For Al4Ir2Ru2Mo (P3m1), I determine with LDA calculations in VASP the strain along [0001] under uniaxial stress at which the volume per atom comes to 16.388 Å³ within 0.006 Å³. The settings available to me were -1.5, 0, +1.5 and +3 %, and I have no results in between.

At +1.5 %, the first calculation yields 16.462 Å³.

At this point my result was too high. It is known that stretching a crystal usually gives it more volume, so the next setting I chose was 0 %, and it yielded 16.418 Å³.

Drawing a straight line through the two most recent results, I place the target at about -1.0 %. The calculation at -1.5 %, the closest setting available, yields 16.384 Å³.

The run at -1.5 % gives 16.384 Å³ and thus meets the target. In total, I needed three runs.